**Search for the volume per atom at which CdTe (rock salt) reaches a target pressure**

The volume per atom at which the pressure of CdTe (rock salt) equals -5.5 GPa within 0.4 GPa is sought. Calculations are carried out with revPBE+D4 in the unnamed code. Runs are possible at the following settings only: 26.709, 27.254, 27.799, 28.345, 31.519 and 32.922 Å³.

A first calculation at 27.799 Å³ yields -1.0 GPa. So far the result is too high. It is known that a smaller volume means a higher pressure. The search is therefore moved to 31.519 Å³, and -5.5 GPa is obtained. The search therefore ends, the target of -5.5 GPa having been reached within the tolerance after two runs.